Tuning the mean nearest-neighbour distance of TiO2 (P6_222) by share of Ti replaced by Ge

To establish the share of Ti replaced by Ge that gives TiO2 (P6_222) a mean nearest-neighbour distance of 1.7481 Å, within 0.0030 Å, a series of MACE-MPA-0 calculations is run in MACE 0.3.16. Calculations are available only at 0, 33.3, 66.7 and 100 %.

A first calculation at 66.7 % yields 1.7587 Å. The value lies above the target, but with only one point the direction in which to proceed is undetermined. A run at 100 % gives 1.7501 Å. This lies within the tolerance, and no further runs are required.